The task is to find, among 15 crystals of space group P4mm, a crystal with a formation energy of -0.9294 eV/atom within 0.1000 eV/atom. We use PBEsol in VASP and treat the candidates one by one. Before any calculation, we have the mean atomic mass of every candidate, as follows.

```
candidate	mean atomic mass (u)
Li2PbBiN	88.81
FeCoPt6	160.66
Ti2Al5Ni2Rh5	61.61
ZrTaZnPd	110.99
Ni3PdPt2Si6	70.10
CsY2AsC	79.53
TiCoCu2	58.47
KLaHfSnO6	57.12
NiPd2PtSi4	72.37
CaHfO3	53.31
RuSbO3	54.17
MnFe2Ni7Pd2	65.86
NiPtSi2	77.49
FeNi4Pd2Pt	87.32
SrIn2Si2	74.69
```

The choice of candidates draws on earlier results for crystals of space group P4mm: within this group, a higher formation energy mostly accompanies a higher mean atomic mass.

For CaHfO3, our first candidate, the calculation yields -3.3952 eV/atom. Too low a value calls for a higher mean atomic mass. With 110.99 u, ZrTaZnPd fits, and its calculation yields -0.1711 eV/atom. A straight line through the last two results puts the target at a mean atomic mass of about 97.42 u. Among the remaining candidates, Li2PbBiN comes nearest (88.81 u), and it gives -0.0418 eV/atom. The rule of thumb fails for Li2PbBiN, whose result lies further from the target. The mean atomic mass therefore does not determine everything, and we carry on. Since the result exceeds the target, the next candidate has a lower mean atomic mass. We take MnFe2Ni7Pd2 (65.86 u) and find -0.0736 eV/atom. We are above the target and move to RuSbO3, whose mean atomic mass of 54.17 u is lower. This gives -0.8540 eV/atom. This crystal matches the target -0.9294 eV/atom and ends the search after five runs.